Search over share of Ti replaced by Zr for a wanted volume per atom of Sc4Ti3O12 (R-3)

Runs with PBE in Quantum ESPRESSO were made to find the share of Ti replaced by Zr at which Sc4Ti3O12 (R-3) had a volume per atom of 12.05 Å³, within 0.10 Å³. Runs were possible only at the following settings: 0, 33.3, 66.7 and 100 %.

At 0 %, the first run gave 10.90 Å³. The first run sat at one end of the range of settings and fell short of the target. With settings left on one side only, 66.7 % was chosen next. It gave 11.75 Å³. A linear estimate from the last two runs put the target at about 90 %, so the next run was made at the nearest available setting, 100 %. It gave 12.26 Å³. Between the neighbouring settings 66.7 % and 100 % the result crossed the target of 12.05 Å³, but neither setting gave a value within the tolerance, so no setting was found. The closest was 100 % at 12.26 Å³. On a straight line between the two results, the target was reached at about 86 %.